The question is at which biaxial strain in the (001) plane the density of SnS (Pnma) comes to 4.830 g/cm³, within 0.009 g/cm³. It is settled by HSE06 calculations run in the unnamed plane-wave code. We can run at -3, -1.5, 0, +1.5 and +3 %, nothing in between.

At 0 % the result is 4.941 g/cm³. Next run: +3 %, chosen because the value is too high and stretching a crystal usually lowers its density. It gives 4.836 g/cm³. Close enough to 4.830 g/cm³, and the search stops here.